### Mean nearest-neighbour distance of MoSe2 (single layer) as a function of share of Se replaced by S

The question is at which share of Se replaced by S the mean nearest-neighbour distance of MoSe2 (single layer) reaches 2.3824 Å, within 0.0070 Å. We answer it with Stillinger-Weber calculations in LAMMPS. For this question, the choice is limited to 0, 16.7, 66.7, 83.3 and 100 %, since those are the only settings at which runs are possible.

We start at 66.7 %. This gives 2.4163 Å.
The value is above the target. With only one point we cannot tell the direction, so we try 16.7 %, which gives 2.4742 Å.
Fitting a straight line to the last two runs gives about 96 %. The nearest available setting, 100 %, yields 2.3812 Å.
This falls inside the tolerance, so no further runs are needed. In total the search took three runs.